**Matching a wanted formation energy among crystals that contain zirconium**

To find which of 12 crystals that contain zirconium reaches a formation energy of −1.721 eV/atom, to within 0.100 eV/atom, the candidates go through PBEsol calculations in VASP one at a time.

The table shows the volume per atom for every candidate, taken from earlier calculations.

| candidate | structure | volume per atom (Å³) |
|---|---|---|
| Zr3Co3SiGe2 | P-6 | 14.800 |
| ZrVCN | R3m | 10.402 |
| ZrAl6W | C2/m | 15.890 |
| LaZrN2 | R-3m | 14.242 |
| ZrHf3Si3Ge | Pm | 17.038 |
| ZrNbPb2O6 | P4/mmm | 13.701 |
| ZrGe2SnO6 | Pm | 13.705 |
| ZrHfNb2O8 | I-42m | 10.608 |
| ZrHfRe2W2 | Imm2 | 17.504 |
| ZrSiO4 | I4_1/amd | 10.924 |
| ZrTaVN3 | P-6 | 10.862 |
| Zr3Ti3C2N4 | Cm | 10.854 |

A pattern from earlier results for crystals that contain zirconium helps here: those whose volume per atom is larger mostly have a formation energy that is higher.

Calculated first, ZrNbPb2O6 yields a formation energy of −2.298 eV/atom.

The value is below the target, so the next choice is Zr3Co3SiGe2, with a larger volume per atom of 14.800 Å³, and it gives −0.772 eV/atom.

If the last two results are joined by a straight line, the target falls at a volume per atom of roughly 14.117 Å³. Of the remaining crystals, LaZrN2 (14.242 Å³) is nearest, and it yields −1.740 eV/atom.

LaZrN2 gives −1.740 eV/atom, close enough to −1.721 eV/atom, and the search is complete after three runs.